**Setting the density of Y2MoGeS8 (I-4m2) by biaxial strain in the (001) plane**

Calculations with PET-OMat-S in UPET determine at which biaxial strain in the (001) plane the density of Y2MoGeS8 (I-4m2) reaches 3.444 g/cm³, to within 0.007 g/cm³. Only the settings -3, -2, -1 and 0 % can be computed.

The first run, at -1 %, gives 3.346 g/cm³. It is known that stretching a crystal usually lowers its density. The value so far is too low, so the search continues with -2 %, which yields 3.393 g/cm³. The linear estimate from the last two runs is about -3.1 %. The closest setting available is -3 %, which gives 3.441 g/cm³. The value falls within the tolerance, and no further runs are needed.